**Target Debye temperature among crystals of four elements**

The question here is which of the 10 crystals of four elements comes to a Debye temperature of 279 K, to within 10 K. Calculations are done one candidate at a time, with MACE-MPA-0 in MACE 0.3.16. Known values of mean atomic mass for all candidates:

```
candidate	structure	mean atomic mass (u)
PtSi5SnC5	P3m1	42.86
La2InBiO6	P-6m2	69.76
Hf2Ti3C2N3	Imm2	56.66
Y2HfGeO7	Cm	49.18
Zr2HfSiO8	R-3m	43.08
Zn2AgBiO4	Pmc2_1	63.95
YTaWMo3	R3m	123.59
Y2GeSnO7	Cm	43.74
WMoTe2O12	P4/mmm	45.44
GaIn2AsP2	Cm	72.71
```

Earlier results for crystals of four elements show that those with a higher mean atomic mass mostly have a lower Debye temperature, and this guided the choice of candidates.

Y2GeSnO7 is calculated first and gives 364 K. To bring the value down, a candidate with a higher mean atomic mass is needed. Hf2Ti3C2N3, whose mean atomic mass is 56.66 u, gives 676 K. Against expectation, Hf2Ti3C2N3 took the result away from the target. Clearly more than mean atomic mass is involved. The search proceeds with the remaining candidates. With the result too high, the next choice is YTaWMo3, which has a higher mean atomic mass (123.59 u). The calculation gives 284 K. The search ends with this crystal, whose result is within the tolerance.